Search of crystals of four elements by maximum zone-centre phonon frequency without LO shift

The candidates are 11 crystals of four elements. The goal is a maximum zone-centre phonon frequency without LO shift of 804 cm⁻¹, within 20 cm⁻¹. We calculate the maximum zone-centre phonon frequency without LO shift of one candidate after another, with MACE-MPA-0+D3(BJ) in MACE. Earlier calculations give the mean nearest-neighbour distance of each candidate. The table lists them.

| candidate | mean nearest-neighbour distance (Å) |
|---|---|
| Sr2ZrHfO6 (I4/m) | 2.1878 |
| Cs2Zn3TeN2 (P6/mmm) | 2.4302 |
| GdAl2GaO6 (R3) | 1.9415 |
| Mg2Zn4Se5S (P3m1) | 2.4533 |
| MgZn4CdO6 (Cm) | 1.9934 |
| Hf2TiSnO8 (I-42m) | 1.9849 |
| LuAlGa2O6 (Cm) | 1.8743 |
| Cs2Pt3Se2S2 (Fmm2) | 2.6653 |
| KCuH2O2 (C2) | 1.3998 |
| GePbAsP (R3m) | 2.4555 |
| BaSrSeO (P4/mmm) | 2.9463 |

We choose by mean nearest-neighbour distance. For crystals of four elements, a larger mean nearest-neighbour distance has mostly gone with a lower maximum zone-centre phonon frequency without LO shift.

We begin with GePbAsP and get 362 cm⁻¹.

That is too low. So a crystal with a smaller mean nearest-neighbour distance is next: Sr2ZrHfO6, with 2.1878 Å. It gives 793 cm⁻¹.

So this is the crystal we wanted. It meets 804 cm⁻¹.